## Choice of the shear strain between [1-100] and [11-20] for a wanted minimum direct gap in GaN (wurtzite)

The shear strain between [1-100] and [11-20] is sought at which the minimum direct gap of GaN (wurtzite) reaches 1.891 eV, within 0.010 eV. This is answered by calculations with r2SCAN-L in VASP. Only the settings 0, +2.25, +4.5 and +6.75 % are available for runs.

The search is started at 0 %. The result is 1.950 eV.

Too high a value was returned by the first run. That run had been made at an extreme setting. For this reason the remaining candidates all lie on one side, and +4.5 % is taken next. The result is 1.812 eV.

A straight line through the last two results points to about +1.9 %. The closest available setting, +2.25 %, gives 1.887 eV.

This lies within the tolerance of the target. The search is finished after three runs.

All runs described above are listed below in the order in which they were made.

```
strain (%)  minimum direct gap (eV)
0                             1.950
4.5                           1.812
2.25                          1.887
```